## On the choice of pressure that gives Ba2TaFeO6 (P4/mmm) a desired change in volume per atom

Calculations with PBEsol in VASP 6.6.1 are used to determine the pressure at which Ba2TaFeO6 (P4/mmm) attains a change in volume per atom of −7.47 %, to within 0.30 %. It should be kept in mind that the available settings are restricted to 3, 6, 9 and 12 GPa, and no calculation can be performed between or beyond them.

At 3 GPa, the starting point, the result is −2.09 %. The search began at an end of the available settings, where the result proved too high. With every remaining option on the opposite side, the natural next step was 9 GPa, and it produced −5.86 %. Taking the last two results as lying on a straight line gives an estimate of about 11.6 GPa for the target. The closest setting available is 12 GPa, where the calculation gives −7.52 %. This meets the target −7.47 % within the tolerance, which concludes the search after three runs.